## Search among films that contain indium for a target surface energy

The aim was to find which of 11 films that contain indium had a surface energy of 0.50 J/m², within 0.04 J/m². The surface energy was calculated for one candidate at a time with PET-OMat-S in UPET. Each candidate's mean nearest-neighbour distance, as obtained in earlier calculations, is given in the following table.

| candidate | crystal structure | film | mean nearest-neighbour distance (Å) |
|---|---|---|---|
| InSb(110) | zinc blende | 9.2 Å | 2.86 |
| TiIn(11-20) | WC type | 7.7 Å | 2.81 |
| YInN2(110) | P4/mmm | 4.8 Å | 2.29 |
| InFeCo2(110) | Heusler | 4.2 Å | 2.45 |
| AlGa3InP5(11-20) | R3m | 3.9 Å | 2.33 |
| InAlSb2(11-20) | P3m1 | 8.9 Å | 2.73 |
| MgTiIn2N4(11-20) | P-6m2 | 7.0 Å | 2.03 |
| Ga2InAs2P(11-20) | P3m1 | 4.1 Å | 2.42 |
| In3Ni2(0001) | P-3m1 | 5.4 Å | 2.66 |
| GaIn2N3(100) | Cmc2_1 | 15.6 Å | 2.03 |
| InAs(10-10) | wurtzite | 7.4 Å | 2.64 |

For films that contain indium, earlier results indicated that the surface energy was mostly lower when the mean nearest-neighbour distance was larger. Candidates were picked on that basis.

The first candidate was InAlSb2(11-20), with a calculated surface energy of 0.37 J/m².

Since the value fell short of the target, InAs(10-10) was chosen for its smaller mean nearest-neighbour distance of 2.64 Å. Its result was 0.39 J/m².

Below target, so the search moved to a smaller mean nearest-neighbour distance: InFeCo2(110) (2.45 Å) gave 1.38 J/m².

The search, aimed at 0.50 J/m², stopped with no candidate left to try in the indicated range. The data collected and the rule guiding the search put the mean nearest-neighbour distance of the wanted crystal between 2.45 Å and 2.64 Å. The closest value obtained was 0.39 J/m², for InAs(10-10).